**Finding the pressure that gives Cu5W (P6_322) the wanted density**

This search looks for the pressure that gives Cu5W (P6_322) a density of 11.7 g/cm³, within 0.1 g/cm³. All runs use EAM in LAMMPS 22 Jul 2025. Only a fixed set of settings is available for runs, namely 0, 3, 6, 9 and 12 GPa.

The first result, at 0 GPa, is 11.1 g/cm³.

Running 6 GPa next gives 11.7 g/cm³. The choice of side comes from the fact that pressure raises the density, and the value before it was too low. With that, the result is inside the tolerance and no further runs are needed.